The target is a volume per atom of 32.79 Å³ for InTe (I4/mcm), within 0.02 Å³. The setting to vary is the strain along [110] under uniaxial stress. Each run uses PBE in GPAW. The search is limited to the settings -2.25, -1.5, -0.75 and 0 %.

A run at 0 % comes first. It returns 33.24 Å³. The value so far is too high. We know that stretching a crystal usually gives it more volume. The next setting is therefore -0.75 %. It gives 33.08 Å³. A straight line through the last two runs reaches the target at about -2.11 %. The nearest available setting is -2.25 %. It gives 32.78 Å³. This matches the target of 32.79 Å³ within the tolerance. The search ends after three runs.